# GaIn3AsN3 (Pm): setting the volume per atom by strain along [100] under uniaxial stress

The task is to find the strain along [100] under uniaxial stress at which the volume per atom of GaIn3AsN3 (Pm) reaches 17.88 Å³, within 0.01 Å³. We answer this with GFN1-xTB calculations in tblite 0.8.0. The settings we are able to run are -3.6, -2.4, -1.2 and 0 %, and no others.

At 0 %, our first calculation gives 17.95 Å³. The result so far is too high. Since stretching a crystal usually gives it more volume, the next run uses -1.2 %, which gives 17.90 Å³. We moved in the right direction but are not there yet. The next run, further on at -2.4 %, gives 17.84 Å³. Between -2.4 % and -1.2 % there is no further setting to try, and neither of them lands within the tolerance of the target. Of the two, -1.2 % comes closest with 17.90 Å³. If we draw a straight line between the results, 17.88 Å³ is reached at about -1.6 %.